### Screening crystals of three elements for a target band gap

Which of 16 crystals of three elements has a band gap of 6.754 eV, within 0.300 eV? We calculate the band gap one candidate at a time with GLLB-SC in GPAW. The calculations start from structures that had already been relaxed with LDA.

The mean atomic mass is already known for every candidate and is listed in the table below.

\begin{tabular}{lrr}
\hline
candidate & structure & mean atomic mass (u) \\
\hline
Si3SnO8 & R3m & 28 \\
K2TeCl6 & Fm-3m & 46 \\
HfSi3O8 & C2/m & 33 \\
CdHg5Te6 & C2 & 157 \\
BaCa2As2 & P-3m1 & 73 \\
NaNbO3 & P4/mbm & 33 \\
Zn5Hg3S8 & Pm & 74 \\
ZrTiO4 & Cmmm & 34 \\
BaTiO3 & cubic perovskite & 47 \\
SnPbO3 & P4mm & 75 \\
Ga3AlN4 & P3m1 & 37 \\
Ge2SiN4 & P2\_1/m & 33 \\
GaAlAs2 & Cm & 62 \\
Si2CO6 & C2 & 18 \\
BaCO3 & Pnma & 39 \\
HfSiO4 & I4\_1/amd & 45 \\
\hline
\end{tabular}

The choice of candidates was guided by earlier results for crystals of three elements, in which a higher mean atomic mass mostly came with a smaller band gap.

1. Starting with NaNbO3, the calculated band gap is 3.921 eV.
2. To raise the result, we choose a crystal with a lower mean atomic mass, Si2CO6 at 18 u, which gives 10.328 eV.
3. The straight line through the last two points reaches the target at a mean atomic mass near 26 u, and Si3SnO8, whose mean atomic mass of 28 u is closest among those left, yields 6.715 eV.

This crystal therefore meets the target of 6.754 eV, which completes the search after three runs.